## Finding a crystal with a given elastic constant C11 among crystals of space group R3m

The aim is to find a crystal among 10 crystals of space group R3m whose elastic constant C11 is 123 GPa, accurate to 8 GPa. Candidates are run one at a time with PET-OMat-S in UPET.

We already have the volumes per atom of all the candidates from earlier work:

| candidate | volume per atom (Å³) |
|---|---|
| YSc2In2N5 | 12.7 |
| Al2CuAg | 15.5 |
| AlGaSbN | 18.4 |
| AlCu2Pt | 13.4 |
| ZrHfAl4C5 | 12.0 |
| Al2In2AsN5 | 13.5 |
| Si11GeC2 | 17.6 |
| GaIn4Sb2As3 | 31.1 |
| Mn2CoAgSb2 | 19.2 |
| Al2B3As5 | 17.6 |

The choice is guided by earlier results for crystals of space group R3m, in which candidates with a larger volume per atom mostly have a lower elastic constant C11.

Starting with ZrHfAl4C5, the result is 365 GPa.

This is above the target, so we move to a crystal with a larger volume per atom, namely GaIn4Sb2As3 (31.1 Å³), which gives 78 GPa.

This is below the target, so we move to a crystal with a smaller volume per atom, namely Mn2CoAgSb2 (19.2 Å³), which gives 127 GPa.

The result meets the target of 123 GPa, so this is the crystal we wanted.